Search among 14 crystals that contain tungsten for one with a Debye temperature of 242 K, with a tolerance of 10 K. The Debye temperature of each candidate is calculated in turn, with SevenNet-0 in SevenNet 0.13.0.

From earlier runs, the volume per atom of each candidate is as follows.

| candidate | volume per atom (Å³) |
|---|---|
| Hf3TaW2N6 (P-6) | 11.682 |
| HfWC (P3m1) | 14.350 |
| RuWO4 (I4_1md) | 11.502 |
| Ta2WSi6 (C222) | 14.334 |
| W2MoSi6 (Fmmm) | 13.681 |
| Ti4WN5 (Immm) | 9.715 |
| BeWO4 (F-43m) | 20.710 |
| VW3Si8 (Immm) | 13.495 |
| ZrHfCr2W2 (Imm2) | 16.913 |
| WMoN2 (Pmm2) | 10.412 |
| TaW3 (P2/m) | 16.633 |
| TiWN (P3m1) | 11.945 |
| V2W3C5 (P-6m2) | 10.052 |
| Sr2WTeO8 (I-4) | 15.454 |

Within crystals that contain tungsten, earlier results mostly pair a larger volume per atom with a lower Debye temperature. The selection follows this. First candidate: VW3Si8, with a Debye temperature of 398 K. With the value too high, ZrHfCr2W2 comes next for its larger volume per atom of 16.913 Å³, and it gives 245 K. Found it. This crystal meets the tolerance after two runs.